Which of the crystals that contain lead has the maximum zone-centre phonon frequency without LO shift we want

Which of these 12 crystals that contain lead has a maximum zone-centre phonon frequency without LO shift of 2451.4 cm⁻¹, within 20.0 cm⁻¹? We find out by running GFN1-xTB in tblite 0.8.0 on one candidate at a time. From earlier calculations we already have the mean nearest-neighbour distance of each candidate, and we put them in a table.

| candidate | mean nearest-neighbour distance (Å) |
|---|---|
| Si3Ge3PbC (Pmm2) | 2.220 |
| Ge7Pb (I-42m) | 2.533 |
| Mo6PbSe4S4 (P-1) | 2.601 |
| Ge7Pb (P3m1) | 2.526 |
| Si4GePbN8 (F-43m) | 1.942 |
| Si3Ge2PbC2 (Cmm2) | 2.142 |
| Si5PbN8 (F-43m) | 1.904 |
| Ge3Sn4Pb (Pm) | 2.588 |
| Ge4Sn5Pb (R3m) | 2.624 |
| Ge3Sn4Pb (P3m1) | 2.654 |
| Ge15Pb (P3m1) | 2.521 |
| PbC11 (P-6m2) | 1.694 |

Earlier results for crystals that contain lead show that those with a larger mean nearest-neighbour distance mostly have a lower maximum zone-centre phonon frequency without LO shift. We use that to pick which candidate to try.

We try Si3Ge3PbC first and find 731.4 cm⁻¹.

Since we're below the target, we try PbC11, with its smaller mean nearest-neighbour distance of 1.694 Å. It gives 2446.5 cm⁻¹.

That matches what we want, so this crystal is our answer.